**Screening crystals of space group R3m for a target effective electron mass**

Target: an effective electron mass of 0.074 mₑ, within 0.010 mₑ, among 9 crystals of space group R3m. Candidates are computed in turn with GLLB-SC in GPAW. The structures were relaxed beforehand with PBE+D3(BJ), a different method. The minimum direct gap of every candidate is known from earlier calculations and listed below.

```
candidate	minimum direct gap (eV)
ZnSiN2	1.853
CaMgPI	4.034
MoS2	2.080
YInSe2S	2.813
As2Te2S	0.459
MoSe2	1.856
CaMgPBr	3.963
WS2	2.271
Sb2TeSeS	0.894
```

For crystals of space group R3m, earlier results suggest that the effective electron mass is mostly larger where the minimum direct gap is larger, so the choice follows the minimum direct gap. First up is YInSe2S, at 0.640 mₑ. To come down, the next choice is As2Te2S, whose minimum direct gap of 0.459 eV is smaller. It gives 0.077 mₑ. This crystal fits the target, so the search stops here.